### Matching of a target volume per atom within a set of crystals that contain yttrium

The task is to identify which of 10 crystals that contain yttrium has a volume per atom of 20.2 Å³ within 0.6 Å³. Candidates are calculated one after another with LDA, using VASP. The table below summarizes the mean atomic mass of each candidate, which does not need to be calculated.

```
candidate  structure  mean atomic mass (u)
Y4As2Se3       P-6m2                  82.5
YInAg2Au2       Imm2                 135.6
YInN2       I4_1/amd                  57.9
Y3AlN          Pm-3m                  61.5
YAlIn2N4        P2/m                  50.2
YNbO4          P-4m2                  41.0
Y3Ga3In2       P-6m2                  88.2
YS         rock salt                  60.5
YSc3In2N6       C2/m                  44.8
DyY             R-3m                 125.7
```

Earlier results for crystals that contain yttrium show that those with a higher mean atomic mass mostly have a larger volume per atom. This was used to guide the choice of candidates.

1. The search is started with YSc3In2N6, which gives 12.0 Å³.
2. With the result below the target, Y3Ga3In2 is selected next for its higher mean atomic mass of 88.2 u. This yields 23.0 Å³.
3. Based on a straight line through the last two values, the target lies at a mean atomic mass of approximately 77.2 u. The closest candidate not yet calculated is Y4As2Se3, at 82.5 u, and its result is 26.0 Å³.
4. The rule of thumb is not followed by Y4As2Se3, whose result moved away from the target. Factors other than the mean atomic mass therefore play a role, and the search is continued. As the value exceeds the target, a candidate with a lower mean atomic mass is chosen, namely YAlIn2N4 (50.2 u), which yields 11.8 Å³.
5. Assuming a linear relation between the last two points, the target corresponds to a mean atomic mass of roughly 69.3 u. Among the candidates left, Y3AlN is closest at 61.5 u, and it yields 20.6 Å³.

As this value lies within the tolerance of the target, the search among the crystals was concluded with this candidate.